The aim here is to find the strain along [1-100] under uniaxial stress at which WMoSe2S2 (P-6m2) has a uniaxial stress of 2.1 GPa, to within 0.4 GPa. The runs were done with PBE+D3(BJ) in the unnamed plane-wave code. Calculations are available only at the following settings: -2, -1, +1 and +2 %.

At +2 %, the starting point, the result is 3.9 GPa.

The value so far is too high. Since more stretching needs more tensile stress, the next setting to try is +1 %, which gives 2.0 GPa. The search is finished: the result lies within the tolerance, reached in two runs.